Which of 15 crystals that contain zirconium had an effective hole mass of 1.9 mₑ, within 0.1 mₑ? To find out, we calculated the effective hole mass of one candidate at a time, using PBEsol in the unnamed code.

The minimum direct gap of each candidate was already known from earlier calculations. We listed these values in the table below.

| candidate | minimum direct gap (eV) |
|---|---|
| ZrSn2N4 (R3m) | 0.991 |
| ZrO2 (Pca2_1) | 3.971 |
| ZrSnO3 (P4mm) | 2.042 |
| Ca3ZrHf2O9 (P4/mmm) | 3.699 |
| ZrSiSn2O8 (P3m1) | 2.938 |
| NaZr2BiO6 (R3) | 3.253 |
| ZrO2 (rutile) | 3.604 |
| Lu2Zr2O7 (Fd-3m) | 2.260 |
| BaZrAl2O6 (R32) | 3.131 |
| Zr2TiSiO8 (Cmm2) | 2.192 |
| ZrHf2N4 (R3m) | 0.829 |
| NaLaZr2O6 (Amm2) | 3.641 |
| Zr2HfSiO8 (Pm) | 2.763 |
| ZrTi2Pb3O9 (P4mm) | 2.068 |
| Zr4SO7 (Pmm2) | 1.730 |

From earlier results we knew that, for crystals that contain zirconium, the effective hole mass mostly rose with the minimum direct gap. So when we needed a larger effective hole mass, we looked at candidates with a larger minimum direct gap.

Our first calculation was for ZrTi2Pb3O9, which gave 0.5 mₑ. Too low. We moved to a crystal with a larger minimum direct gap and chose NaLaZr2O6, at 3.641 eV. Its result was 1.5 mₑ. The last value was too low, so we looked for a larger minimum direct gap. With 3.971 eV, ZrO2 (Pca2_1) fit, and it gave 1.9 mₑ. Its result fell within the tolerance of the target, and we ended the search after three runs.